# Which of the crystals that contain zinc has the wanted minimum optical phonon frequency

We look for a minimum optical phonon frequency of 178 cm⁻¹, within 5 cm⁻¹, among 13 crystals that contain zinc. Each candidate gets its own PBE calculation in VASP. Below are the candidates with their bulk modulus, taken from earlier calculations.

| candidate | structure | bulk modulus (GPa) |
|---|---|---|
| LaZnSbSe | P4/nmm | 36 |
| Zn2BeHgS4 | P3m1 | 66 |
| Zn3Ga2O6 | R3m | 151 |
| Sc2ZnO4 | spinel | 148 |
| ZnAg3 | Cmmm | 91 |
| ZnHg2SeS2 | P3m1 | 52 |
| HgZnTe2 | P6_3mc | 38 |
| Zn4BeSe5 | I-4m2 | 61 |
| Zn4Te3Se | P3m1 | 46 |
| MgZn2SeS2 | I-4m2 | 61 |
| Mg2ZnCdO4 | P4/mmm | 146 |
| Mg3ZnO4 | Pm-3m | 156 |
| Mg3ZnO4 | Cmmm | 155 |

The choice is guided by earlier results. For crystals that contain zinc, a higher bulk modulus mostly means a higher minimum optical phonon frequency.

HgZnTe2 is calculated first and gives 20 cm⁻¹. The value falls short. A higher bulk modulus should help, so Mg3ZnO4 (Pm-3m) (156 GPa) is next. It gives 179 cm⁻¹. That is within the tolerance. The answer is Mg3ZnO4 (Pm-3m), with 179 cm⁻¹.